Thickness of a film with (110) faces and the band gap of InP (zinc blende)

At which thickness of a film with (110) faces does the band gap of InP (zinc blende) reach 2.316 eV, within 0.070 eV? Calculations with GLLB-SC in GPAW answer this. The geometries come from an earlier relaxation with PBE. Only the settings 4.2, 8.4, 12.6 and 16.9 Å are available for runs.

The first run, at 16.9 Å, gives 1.784 eV. The search started from an extreme setting. That run gave a value that was too low. All remaining settings therefore lie on one side. The next choice was 12.6 Å, which gave 1.960 eV. The step helped but was too small. Going on to 8.4 Å gives 2.273 eV. This is close enough to the target of 2.316 eV. The search stops here.